### Setting the strain along [100] under uniaxial stress for a target minimum direct gap in BaSrTi2O6 (Amm2)

The task is to find the strain along [100] under uniaxial stress at which BaSrTi2O6 (Amm2) has a minimum direct gap of 2.36 eV, within 0.01 eV. Calculations with PBEsol, run in GPAW, provide the answer. The available runs cover -1, -0.5, 0, +0.5 and +1 % and nothing in between.

The search opens at 0 %, where the result is 2.32 eV. This falls short of the target, but with only one result the direction is unclear. A second run at +1 % gives 2.27 eV. A straight line through the last two runs reaches the target at about -0.80 %. The nearest available setting is -1 %, which gives 2.40 eV. Treating the change between the last two runs as linear, we expect the target near -0.38 %. The run at -0.5 %, the nearest available, gives 2.36 eV. The value meets the target of 2.36 eV within the tolerance. The search is complete after four runs.